For Ta2O5 (C2/c), the share of Ta replaced by V is varied until the density reaches 8.75 g/cm³ within 0.20 g/cm³, with each run calculated by PBEsol in GPAW. The choice is limited to 0, 25, 50, 75 and 100 %, because runs were possible only at these settings.

At 50 %, the first calculation gives 6.68 g/cm³.
Because the value is too low and one run gives no direction, a second calculation is done at 0 %. The result is 8.74 g/cm³.
The difference from the target is within the tolerance, and the search was complete after two runs.